The band gap of crystals of space group P3m1: a screening for a specified value

Calculations with HSEsol in VASP 6.6.1 are used to find which of 11 crystals of space group P3m1 has a band gap of 4.02 eV to within 0.20 eV, treating one candidate at a time. All calculations used structures that had previously been relaxed with r2SCAN.

The candidates are listed below together with their mean atomic mass, which is known in advance.

```
candidate	mean atomic mass (u)
MgZn2SeS2	50
MgGeP2	40
LaZnAuBi2	164
Ga3AsPN	55
LuCdCuAs2	100
MgGeN2	31
Mg4SiGeO8	23
MgGeAs2	62
LaZnAuSb2	129
YAlBN3	28
Si2Ge	43
```

For crystals of space group P3m1, the band gap is mostly smaller where the mean atomic mass is higher, according to earlier results. This relation informs the selection.

Beginning with MgGeP2, the calculation yields a band gap of 0.00 eV. As the value is too low, a candidate with a lower mean atomic mass is selected, namely Mg4SiGeO8, with 23 u. Its result is 5.82 eV. On a linear estimate from the last two results, the target corresponds to a mean atomic mass of about 28 u. The nearest remaining candidate is YAlBN3, with 28 u. It gives 2.71 eV. The search was closed after three runs. The range in which the sought mean atomic mass should lie, 23 u to 28 u, was inferred from the accumulated results and the guiding rule. No untried candidate falls within it. The closest result was 2.71 eV, obtained for YAlBN3.